## Share of Se replaced by Te and the mean nearest-neighbour distance of Zn2Cd2SeS3 (P3m1)

Target: a mean nearest-neighbour distance of 2.4009 Å within 0.0010 Å for Zn2Cd2SeS3 (P3m1). Variable: share of Se replaced by Te. Calculations: r2SCAN, VASP. The admissible settings are 0, 33.3, 66.7 and 100 %, and no others.

First run, at 100 %: 2.4272 Å. Since the first run already sat at an end of the range and came out too high, every remaining candidate lies on one side of it. Next: 66.7 %. Result: 2.4197 Å. Right direction, too short. Next run at 0 %: 2.4010 Å. This is close enough to the target, and the search ends here after three runs.